At which biaxial strain in the (0001) plane does the elastic constant C13 of NaInO2 (R-3m) come to 41.58 GPa, within 0.50 GPa? We run PBEsol calculations in Quantum ESPRESSO to find out. At present the workflow accepts just the settings 0, +1.2, +2.4 and +3.6 %.

We begin with a run at +2.4 %, which gives 37.96 GPa.

Since the value is too low and one point gives no direction, we make a second run at 0 %. It yields 45.08 GPa.

By a linear estimate, the target lies at about +1.2 %. The run at +1.2 %, the nearest available setting, gives 41.24 GPa.

This lies within the tolerance, and the search closes after three runs.

All runs so far appear in the following table in the order in which they were made.

\begin{tabular}{lr}
\hline
strain (\%) & C13 (GPa) \\
\hline
2.4 & 37.96 \\
0 & 45.08 \\
1.2 & 41.24 \\
\hline
\end{tabular}